## Screening films that contain bromine for a target band gap

Calculations with PBE in Quantum ESPRESSO 7.5 were run on one candidate at a time to find which of 11 films that contain bromine had a band gap of 4.213 eV, within 0.200 eV.

The following values of mean nearest-neighbour distance, one per candidate, came from earlier calculations.

| candidate | crystal structure | film | mean nearest-neighbour distance (Å) |
|---|---|---|---|
| Hg2PBr(11-20) | R3m | 8.7 Å | 2.4779 |
| BaBrCl(100) | P4/nmm | 12.3 Å | 3.1089 |
| CuBr(110) | zinc blende | 6.1 Å | 2.3775 |
| KScBr4(010) | Cmmm | 21.2 Å | 2.7565 |
| K2PtBr6(111) | Fm-3m | 12.2 Å | 2.7351 |
| ZrBrCl(100) | P4/nmm | 4.6 Å | 2.5231 |
| SrBiBrO2(100) | Cmcm | 11.7 Å | 2.4205 |
| NaBr(001) | rock salt | 9.1 Å | 2.9814 |
| Nb4PBr(110) | P4mm | 9.5 Å | 2.5971 |
| Na5Br4Cl(100) | I4/mmm | 8.4 Å | 2.8607 |
| Ge4Br(0001) | – | 13 Å, H-capped, Br at the surface | 2.4269 |

For films that contain bromine, earlier results indicated that band gap mostly rose with mean nearest-neighbour distance, with a larger mean nearest-neighbour distance giving a larger band gap. Candidates were chosen accordingly.

Starting with BaBrCl(100), the result was 4.755 eV.

Being too high, the value called for a crystal with a smaller mean nearest-neighbour distance. NaBr(001), at 2.9814 Å, was chosen and gave 4.189 eV.

The tolerance was met with this crystal, and the search ended.